Calculations at the WC level in SIESTA 5.4.2 are used here to find at which share of Cu replaced by Ag the density of MgCu2 (cubic Laves) equals 6.568 g/cm³, within 0.050 g/cm³. For now, the runs are limited to the settings 0, 25, 50, 75 and 100 %.

At 25 %, the first result is 6.320 g/cm³. The result lies below the target. To find out which way to move, a second run is made at 0 %, giving 5.982 g/cm³.

Using a straight line through the two latest results gives about 43 %, and the run at 50 %, the nearest setting, gives 6.596 g/cm³. This lies within the tolerance, so the search ends here.